## Searching among films that contain phosphorus for a wanted ionisation energy

My aim was to find a crystal among 14 films that contain phosphorus with an ionisation energy of 3.551 eV, allowing a deviation of 0.040 eV. Each candidate was calculated separately with PBEsol in VASP 6.6.1.

The following table shows the mean nearest-neighbour distance of the candidates, as known from earlier calculations.

| candidate | crystal structure | film | mean nearest-neighbour distance (Å) |
|---|---|---|---|
| CdSnP2(11-20) | R3m | 8.3 Å | 2.48 |
| Na4HgP2(11-20) | R-3m | 12.4 Å | 2.64 |
| GaIn4As4P(010) | Imm2 | 4.2 Å | 2.52 |
| GaInAsP(11-20) | P3m1 | 6.1 Å | 2.43 |
| Al2GaInP4(010) | Cm | 3.9 Å | 2.32 |
| GaIn2P3(010) | Imm2 | 12.1 Å | 2.42 |
| Ga5SbAs2P2(010) | Cm | 4.0 Å | 2.35 |
| Al2SbP(11-20) | R3m | 4.1 Å | 2.39 |
| GaP(10-10) | wurtzite | 10.0 Å | 2.31 |
| Na3PS4(001) | I-43m | 17.3 Å | 2.34 |
| In3SbPN(11-20) | P3m1 | 6.1 Å | 2.38 |
| Al2GaAsP2(010) | Imm2 | 7.8 Å | 2.36 |
| Si2Ge2PN3O2(100) | – | 10 Å, P at the surface | 1.74 |
| AlGa3AsP3(11-20) | R3m | 9.7 Å | 2.35 |

I chose the next candidate based on earlier results for films that contain phosphorus, where a larger mean nearest-neighbour distance usually comes with a lower ionisation energy.

I began the search with Al2GaInP4(010) and obtained 5.776 eV. To bring the result down, I went to GaIn4As4P(010), which has a larger mean nearest-neighbour distance (2.52 Å). Its result was 5.026 eV. The value was too high. I therefore picked Na4HgP2(11-20), with a larger mean nearest-neighbour distance of 2.64 Å, and got 3.550 eV. That meets the target of 3.551 eV within the tolerance, so this is the crystal I wanted, found after three runs.